Which share of Zn replaced by Be gives ZnS (zinc blende) a transverse speed of sound of 4.25 km/s within 0.10 km/s? Calculations with PET-OMAD-S in UPET answer this. Calculations are available only at 0, 25, 50, 75 and 100 %.

The first run, at 100 %, gives 5.10 km/s. Too high a value from the first run, made at the outermost setting, leaves one side to search. Running 75 % next yields 4.20 km/s. This meets the target within the tolerance, which ends the search. Interpolation between the runs puts the exact value of 4.25 km/s at about 76.4 %.